**Matching a target volume per atom within a set of crystals that contain nitrogen**

We sought, among 13 crystals that contain nitrogen, one with a volume per atom of 19.719 Å³, within 0.400 Å³. The volume per atom was calculated for one candidate at a time, using rev-vdW-DF2 in Quantum ESPRESSO.

Each candidate's mean atomic mass, known in advance, appears in the table below.

```
candidate  structure  mean atomic mass (u)
AlBN2           C2/m                  16.5
AuBiNCl          R3m                 113.9
Al2B2AsN3       Pmm2                  24.1
B2SbN3          R-3c                  30.9
ZrNCl           R-3m                  46.9
AlBN2          P-62m                  16.5
B6AsN5         P-62m                  17.5
Ga2B2PN3        Pmm2                  29.3
Ga5BN6         P-62m                  37.0
AlB3N4         P-6m2                  14.4
NbNCl         Pmn2_1                  47.5
BaCSNCl       P2_1/m                  46.2
Al2PN          P-3m1                  24.7
```

In earlier results for crystals that contain nitrogen, those with a higher mean atomic mass were mostly found to have a larger volume per atom, and the candidates were selected accordingly.

1. Starting with B6AsN5, we obtain a volume per atom of 10.341 Å³.
2. With the value below the target, we turned to NbNCl, whose mean atomic mass is higher at 47.5 u, giving 18.947 Å³.
3. Being too low, the value calls for a higher mean atomic mass. For AuBiNCl, with 113.9 u, the result is 19.800 Å³.

Since its value matches the target of 19.719 Å³ within the tolerance, this crystal is the one that was looked for.